## Search over biaxial strain in the (0001) plane for a wanted volume per atom of MoTe2 (P6_3/mmc)

It was to be found at which biaxial strain in the (0001) plane the volume per atom of MoTe2 (P6_3/mmc) comes to 26.43 Å³, within 0.09 Å³. For this, calculations were run with rev-vdW-DF2 in VASP 6.6.1. Calculations are restricted to the settings 0, +1.5, +3 and +4.5 %, and no others can be run.

At 0 %, the first run gave 25.35 Å³. Because the result so far was too low and stretching a crystal usually gives it more volume, +1.5 % was chosen next. It gave 25.91 Å³.

A straight line through the last two runs reaches the target at about +2.9 %. The nearest available setting, +3 %, was run next and gave 26.48 Å³. This lies within the tolerance, and the search was stopped after three runs.